The question is at which biaxial strain in the (100) plane the minimum direct gap of Zn5CdO6 (Cm) reaches 0.417 eV, within 0.007 eV. Calculations with PBE in GPAW 26.7.0 answer it. Only the settings 0, +0.8, +1.6 and +2.4 % are available for runs.

The search starts at 0 %. The result is 0.449 eV. The first run used a setting at one end of the range. Its result was too high. Only settings on one side now remain. The next run uses +0.8 %. It gives 0.437 eV. By a straight line through the last two points, the target lies near +2.13 %. +2.4 % is the nearest setting available. It yields 0.369 eV. A straight line through the last two runs reaches the target at about +1.27 %. The nearest available setting is +1.6 %. It gives 0.403 eV. The settings +0.8 % and +1.6 % are neighbours in the range. The target of 0.417 eV lies between their results. Neither result is within the tolerance. The closer one is +1.6 %, with 0.403 eV. A straight line between the two results reaches the target at about +1.27 %.